Calculations with r2SCAN in VASP are used to identify which of 10 crystals of space group P3m1 reaches a volume per atom of 12.61 Å³, within 0.60 Å³. The candidates are treated one at a time.

The mean atomic mass is already known for each candidate and is listed in the following table.

| candidate | mean atomic mass (u) |
|---|---|
| Ga2In2SbAs3 | 89.5 |
| Zn4TeSeS2 | 66.5 |
| AlGa2Sb3 | 88.6 |
| Al3Ga3PN5 | 32.6 |
| ZnGeCS | 45.5 |
| Ga6PN5 | 43.3 |
| Ti3Nb2Cu5 | 64.7 |
| VWSi2C4 | 42.4 |
| HfTiPC | 67.3 |
| GaSb3N4 | 61.4 |

Earlier results for crystals of space group P3m1 show that those with a higher mean atomic mass mostly also have a larger volume per atom, and this guides the choice among the candidates.

Calculated first, Ti3Nb2Cu5 has a volume per atom of 14.79 Å³. The result exceeds the target, and the search turns to a lower mean atomic mass. The choice is GaSb3N4, at 61.4 u, which yields 18.99 Å³. Contrary to expectation, GaSb3N4 lies further from the target. The mean atomic mass alone does not decide the outcome, and the search goes on. Since the value is too high, the next candidate should have a lower mean atomic mass. VWSi2C4, with 42.4 u, gives 11.16 Å³. The target should lie near a mean atomic mass of 45.9 u, by a straight line through the last two results. ZnGeCS has 45.5 u, the nearest value left. The calculation gives 15.17 Å³. With the value above the target, Ga6PN5 is chosen for its lower mean atomic mass of 43.3 u. Its result is 12.69 Å³. This crystal is therefore the one sought, and the search ends here.